## A screen of sheets that contain phosphorus for a chosen ionisation energy

The task was to find a crystal with an ionisation energy of 6.23 eV, within 0.05 eV, among 11 sheets that contain phosphorus. Calculations used PBE+D3(BJ) in VASP, one crystal after another. Earlier calculations gave the mean nearest-neighbour distance of each candidate. The table lists them.

```
candidate          form  mean nearest-neighbour distance (Å)
AsPO4      single layer                                1.596
ZnPS3          2 layers                                2.137
SbPO4      single layer                                1.626
SiP            2 layers                                2.264
VAgP2Se6   single layer                                2.312
NbInP2Br2  single layer                                2.533
ScAgP2S6       2 layers                                2.158
SnP2S6     single layer                                2.095
P2S3       single layer                                2.136
Pd3P2S8        3 layers                                2.111
HgPSe3         2 layers                                2.288
```

We relied on a trend seen in sheets that contain phosphorus. Where the mean nearest-neighbour distance was larger, the ionisation energy was mostly lower. The next candidate was picked on that basis. ScAgP2S6 was calculated first. The ionisation energy was 6.10 eV. The value fell short, so we moved to a smaller mean nearest-neighbour distance. Pd3P2S8, at 2.111 Å, gave 6.20 eV. This crystal met the target of 6.23 eV. The search ended.